We searched 16 crystals that contain magnesium for a volume per atom of 26.54 Å³ (tolerance 1.00 Å³), calculating one candidate after another with PET-OMat-S in UPET. The mean atomic mass is already known for each candidate:

```
candidate,structure,mean atomic mass (u)
MgCdHgSe3,P3m1,95.7
MgCd3Te4,Pm,109.0
Mg4Hg4Se3S5,R3m,81.0
BaMg2As2,P-3m1,67.2
PrMg2,I4_1/amd,63.2
MgZnCr2O8,P2,26.8
Mg4ZnCdO6,P-3m1,30.9
YMgGaSnN4,Pm,44.7
Ca2MgZnPd,Imm2,55.3
MgPbTeSe,P3m1,109.5
Mg3Bi2,P-3m1,98.2
Mg6CdFeO8,P4/mmm,27.6
Mg2Cd2Te3Se,Pmm2,91.9
MgMnS2,Cm,35.8
SrCaMg2H8,P-3m1,15.4
SrMg2CdH8,P-3m1,21.4
```

Among earlier results for crystals that contain magnesium, those with a higher mean atomic mass mostly have a larger volume per atom, which guides the choice here.

The first candidate is MgMnS2, with a volume per atom of 18.11 Å³. That is too low, so next is a crystal with a higher mean atomic mass: BaMg2As2, at 67.2 u. It gives 27.65 Å³. From the last two runs, a linear estimate points to a mean atomic mass of about 63.5 u. PrMg2, with 63.2 u, is closest among the rest and yields 27.53 Å³. This crystal matches the target of 26.54 Å³, and the search stops.